The mean nearest-neighbour distance of W2MoO9 (Cmmm) was to be brought to 1.913 Å, within 0.002 Å, by choice of the biaxial strain in the (001) plane. The runs used PBEsol in VASP. Runs were possible only at the following settings: -2, -1, 0, +1 and +2 %.

A first run at 0 % gave 1.901 Å.

So far the value had been too low. It is known that stretching a crystal usually moves its atoms apart. On that basis +2 % was chosen next, and it gave 1.914 Å.

This was within the tolerance, and the search ended after two runs.